SiC (P3m1): finding the pressure that gives a chosen mean nearest-neighbour distance

The task is to find the pressure that gives SiC (P3m1) a mean nearest-neighbour distance of 1.864 Å, to within 0.001 Å. The mean nearest-neighbour distance is calculated with Tersoff in LAMMPS. Calculations can be run only at the settings 0, 2.5, 5 and 7.5 GPa.

Starting at 0 GPa, we obtain 1.871 Å.

At this stage the value is too high. Because pressure usually brings the atoms closer together, the search moves to 2.5 GPa. The result is 1.864 Å.

At 2.5 GPa, the value of 1.864 Å lies within the tolerance. The search ends after two runs.